Task: among 13 crystals of three elements, find one with an effective hole mass of 0.801 mₑ ± 0.080 mₑ. Each candidate is calculated separately with PW91 in SIESTA 5.4.2. All crystal structures had been relaxed with PBE before these calculations. Previous calculations provide the minimum direct gap for each candidate, shown in the table.

```
candidate,minimum direct gap (eV)
AlGa2As3 (Cm),0.6
Tl3SbTe3 (R3m),0.7
SrIn2S4 (Cccm),2.3
HfGe3O8 (Pmmm),0.8
In3BiO6 (R3),2.3
Pb2SeS (R3m),1.2
CdPbS2 (R3m),1.5
Hf3GeO8 (Pmmm),1.2
ZnSiN2 (R3m),0.7
Ga4As3P (R3m),0.5
HfGeO4 (Cmmm),1.3
MgZnO2 (Cm),2.0
Ga6P5N (C222),0.8
```

In earlier results for crystals of three elements, minimum direct gaps and effective hole masses mostly rise together: a larger minimum direct gap, a larger effective hole mass. The selection follows this trend.

The calculation for In3BiO6, the first candidate, yields 2.526 mₑ. The value exceeds the target, so the next candidate has a smaller minimum direct gap. HfGe3O8, at 0.8 eV, gives 1.719 mₑ. Above the target. Next is Ga4As3P, whose minimum direct gap is smaller at 0.5 eV, with a result of 0.078 mₑ. A straight line through the last two results gives a target minimum direct gap of about 0.6 eV. AlGa2As3, at 0.6 eV, is the closest one left and yields 0.095 mₑ. Since that is too low, Tl3SbTe3, with a larger minimum direct gap of 0.7 eV, is next. Result: 0.785 mₑ. This crystal is the one sought, and the search ends here.